This search covers 8 crystals that contain lanthanum. The goal is a mean nearest-neighbour distance of 2.59 Å, within 0.03 Å. Each candidate is calculated in turn with PBEsol in the unnamed code. The mean atomic masses of all candidates are known in advance. They are shown below.

| candidate | structure | mean atomic mass (u) |
|---|---|---|
| La3AlO | Pm-3m | 91.9 |
| La2LuScO6 | Pm | 59.4 |
| K2La2Si3O10 | I4/mmm | 35.3 |
| La3Ti2RuO9 | P4/mmm | 50.5 |
| LaGa3Rh | I4mm | 90.2 |
| LaMgGa | P-62m | 77.6 |
| LaPd2Ge3 | P6/mmm | 94.9 |
| LaYPt4Si4 | P4mm | 112.0 |

Among crystals that contain lanthanum, a higher mean atomic mass usually goes with a larger mean nearest-neighbour distance. The search uses this to pick the next candidate. The first candidate is LaPd2Ge3. Its mean nearest-neighbour distance comes out as 2.73 Å. The value exceeds the target. The search moves to a lower mean atomic mass. LaGa3Rh has 90.2 u and gives 2.60 Å. This matches the target of 2.59 Å within the tolerance. The search ends with this crystal.